### Setting the minimum direct gap of Mg4SiGeO8 (P3m1) through the strain along [0001] under uniaxial stress

Take Mg4SiGeO8 (P3m1). We change its strain along [0001] under uniaxial stress until the minimum direct gap is 3.785 eV, within 0.010 eV. The calculations are PBEsol+D3, done in SIESTA 5.4.2. The atoms were not relaxed in these runs. That step had been done before, with PBEsol. The catch is that runs exist for -1.6, -0.8, 0, +0.8 and +1.6 % and for nothing in between.

At 0 %, the first run gives 3.903 eV. We are above the target. To learn which way to move, we run at +1.6 %. The result is 3.782 eV. That result falls inside the tolerance. The search ends here, with two runs in total. Between the runs, interpolation gives about +1.560 % for a value of exactly 3.785 eV.